Among 9 arsenic-doped crystals, we look for a substitution energy of 1.76 eV, allowing 0.20 eV. Candidates are calculated one after another with r2SCAN in the unnamed plane-wave code.

Earlier calculations provide the following distances to the site's neighbours for the candidates.

```
candidate,crystal structure,defect,mean distance to neighbours (Å)
SnS,Pnma,"As-doped, cell of 32 atoms",2.717
NiSi2,fluorite,"As-doped, cell of 24 atoms",2.537
Au,fcc,"As-doped, cell of 27 atoms",2.925
Si5Ge6Pb,P3m1,"As-doped, cell of 36 atoms",2.603
UOs2Si2,I4/mmm,"As-doped, cell of 40 atoms",2.452
ThLaPt4Si4,Cmmm,"As-doped, cell of 30 atoms",2.871
SnO2,Pbcn,"As-doped, cell of 24 atoms",2.286
InP,rock salt,"As-doped, cell of 54 atoms",2.808
NbN,NiAs type,"As-doped, cell of 36 atoms",2.398
```

For arsenic-doped crystals, earlier results suggest that the substitution energy is mostly lower where the distance to the site's neighbours is larger, and the search follows this trend.

We start with As-doped NiSi2, which gives 4.60 eV. To bring the value down, the search moves to a larger distance to the site's neighbours and takes As-doped SnS (2.717 Å), which gives 1.69 eV. This is the crystal we were after, which completes the search.